The task: find, among 12 crystals of space group P4/m, a crystal whose effective electron mass is 0.38 mₑ within 0.02 mₑ. We run PBEsol in VASP, one candidate at a time.

The table shows the band gap of every candidate, taken from earlier calculations.

| candidate | band gap (eV) |
|---|---|
| Cs2SnPbI6 | 0.739 |
| Li2WGeO6 | 1.658 |
| Na2TaNbO6 | 1.920 |
| Rb2SnPbCl6 | 1.465 |
| MoTe3O12 | 0.839 |
| Sr4Ta2AlGaO12 | 2.976 |
| TaNbAg2O6 | 1.079 |
| Cs2SnPbBr6 | 0.961 |
| Li2NbSbO6 | 1.534 |
| Sr2HfPbO6 | 1.552 |
| Sr2ZrSnO6 | 3.301 |
| HfCd2SnO6 | 1.009 |

We can use what is known for crystals of space group P4/m. In earlier results, those with a larger band gap mostly had a larger effective electron mass, so that is how we pick.

First up is Cs2SnPbBr6, which gives 0.17 mₑ.

Too low. We move to a larger band gap and take Li2WGeO6, with 1.658 eV, which gives 0.39 mₑ.

This is the crystal we were after, found after two runs.